We searched among 13 crystals that contain tantalum for one with a bulk modulus of 151.21 GPa, within 7.00 GPa, calculating the bulk modulus with PET-MAD-S 1.6 in UPET for one candidate at a time. Values of the volume per atom for all candidates are available from earlier calculations and are listed below.

```
candidate,structure,volume per atom (Å³)
Ta2Nb3N5,R-3m,10.77
TaNbW2Si8,P-1,13.86
TiTa2CN2,Amm2,11.40
Ta2Nb2Mo2C3,C2/m,13.43
ScTaP2,P3m1,17.40
Ta2Nb2CN3,Cm,10.96
Ta3NbC4,Cmmm,11.14
Ta6NbC7,R-3m,11.13
TaGe,I4_1md,17.68
TaNbB2,P4/mmm,12.29
TaMoAs3,C2/m,18.50
LiTaNCl,P-6m2,13.18
Ta2NbSi6,C2/m,14.38
```

Earlier results for crystals that contain tantalum link a larger volume per atom to a lower bulk modulus in most cases, and this tendency served as a guide in choosing among them.

1. The search started with ScTaP2, whose bulk modulus comes out as 129.38 GPa.
2. As the value lies below the target, the search continued with Ta2NbSi6, which has a smaller volume per atom of 14.38 Å³ and gives 153.24 GPa.

Its value matches the target of 151.21 GPa within the tolerance, so this is the crystal that was sought.